A search of crystals of space group I-4 for a given minimum direct gap

The target is a minimum direct gap of 3.0 eV, within 0.2 eV, among 15 crystals of space group I-4. Calculations with PBEsol in VASP were done for one candidate at a time. The volume per atom of each candidate is already known from earlier calculations and is listed in the table below.

```
candidate   volume per atom (Å³)
CdCu2SiSe4                 22.09
SrCaHfTiO6                 12.24
BAsO4                      11.61
ZnCu2GeS4                  18.20
ZrSnS4                     27.86
CuAu2PS4                   19.04
YAlIn2N4                   14.58
Zn4SiSnO8                  12.37
SnPbS4                     27.47
GaNO4                      11.07
HfZnCu2S4                  19.24
BaSrTiSnO6                 12.99
Mg2SiSnSb4                 32.17
ZnIn2Te4                   32.76
Zn5Te4Se                   26.75
```

For crystals of space group I-4, earlier results suggest that a larger volume per atom usually goes with a smaller minimum direct gap. This trend helped to decide which candidate to try next.

For the first candidate, ZnCu2GeS4, the minimum direct gap is 0.6 eV. Since the result is too low, I moved to GaNO4, whose volume per atom is smaller at 11.07 Å³, and this gives 5.0 eV. Based on a straight line through the last two results, the volume per atom needed is about 14.31 Å³. The closest remaining candidate is YAlIn2N4 (14.58 Å³), giving 1.6 eV. The last two results give a linear estimate of about 13.13 Å³ for the volume per atom. Among those left, BaSrTiSnO6 comes nearest at 12.99 Å³, and its result is 3.1 eV. This is within the tolerance, so this crystal is the one that was being looked for.